## Target volume per atom of ZrTi7N4 (Amm2): scan over strain along [100] under uniaxial stress

We searched for the strain along [100] under uniaxial stress that brought the volume per atom of ZrTi7N4 (Amm2) to 12.68 Å³, within 0.01 Å³, using PBEsol calculations in VASP. Runs were limited to 0, +0.8, +1.6 and +2.4 %, and the answer was sought among these settings only.

The search began with a run at 0 % and a result of 12.52 Å³. The next setting followed from physics: stretching a crystal usually gives it more volume. As the value was too low, we ran +0.8 %, which gave 12.57 Å³. From the last two runs, a linear estimate placed the target near +2.56 %. We used the closest available setting, +2.4 %, and obtained 12.68 Å³. That result was close enough to 12.68 Å³, so the search stopped after three runs.